Finding the biaxial strain in the (100) plane at which the volume per atom of In2AsP (I-42d) is 27.28 Å³, within 0.03 Å³, took several PBEsol calculations in VASP 6.6.1, which I describe below. Runs are possible only at 0, +0.8, +1.6 and +2.4 %, so that is the set of settings to choose from.

The first setting was 0 %, with a result of 26.76 Å³.

Since the value was too low and stretching a crystal usually gives it more volume, the sensible next step was +1.6 %. It gave 27.13 Å³.

Drawing a straight line through the last two results puts the target at roughly +2.25 %. The closest setting I could use was +2.4 %, and there the result was 27.30 Å³.

Since this lies within the tolerance, the search was complete after three runs.